At which biaxial strain in the (10-10) plane does the volume per atom of NbMoSeS3 (P3m1) reach 19.9 Å³, within 0.1 Å³? Calculations with rev-vdW-DF2 in CP2K answer this. We can run at -2.4, -1.2, 0, +1.2 and +2.4 % and at no other setting.

The first run, at -1.2 %, gives 19.1 Å³.
+1.2 % is run next, because the value is too low and stretching a crystal usually gives it more volume. It gives 19.9 Å³.
The target, 19.9 Å³, is met within tolerance, and the search ends.